Among 12 crystals of two elements, a crystal is sought whose mean nearest-neighbour distance is 1.62 Å, within 0.04 Å. Each candidate is calculated in turn with PET-OMAD-S+D3(BJ), using UPET. The table below gives the known mean atomic mass of every candidate.

| candidate | mean atomic mass (u) |
|---|---|
| ZnO (rock salt) | 40.7 |
| HfO2 (fluorite) | 70.2 |
| Cu2Se (Pn-3m) | 68.7 |
| CdSe (wurtzite) | 95.7 |
| SiO2 (Fddd) | 20.0 |
| ZnSe (wurtzite) | 72.2 |
| SnO2 (Fddd) | 50.2 |
| GaN (zinc blende) | 41.9 |
| SiO2 (P3_221) | 20.0 |
| SnO2 (P4_2/mnm) | 50.2 |
| RbF (rock salt) | 52.2 |
| CuCl (zinc blende) | 49.5 |

The choice is guided by earlier results for crystals of two elements: in these, a higher mean atomic mass mostly accompanies a larger mean nearest-neighbour distance.

First, ZnSe is calculated, giving 2.41 Å. Since the result is too high, SiO2 (Fddd) is chosen next for its lower mean atomic mass of 20.0 u. The result is 1.61 Å. This lies within the tolerance of the target, and the crystal is the one looked for. The search ends after two runs.